To settle which biaxial strain in the (001) plane yields a mean nearest-neighbour distance of 2.2180 Å for HfTa2NbC4 (Cm), within 0.0010 Å, a series of PET-MAD-S 1.6 calculations was run in UPET 0.3.1. Because runs can only be performed at -2.25, -1.5, -0.75 and 0 %, the question comes down to choosing among these settings.

To begin with, a run at 0 % gives 2.2346 Å. So far the result is too high. Physics offers a guide here: stretching a crystal usually moves its atoms apart. Following that hint, the next run uses -1.5 % and yields 2.2181 Å. That falls inside the tolerance, which brings the search to a close.